For Ga5InSb3As3 (Cm), the share of As replaced by P is varied until the density comes to 5.299 g/cm³, within 0.020 g/cm³. The calculations use SevenNet-l3i5 in SevenNet. The choice of setting is restricted to 0, 33.3, 66.7 and 100 %.

The first run, at 33.3 %, gives 5.208 g/cm³. Since one run cannot show the direction, and the value is below the target, the next run is at 0 %. It yields 5.301 g/cm³. This is within the tolerance, and the search ends after two runs.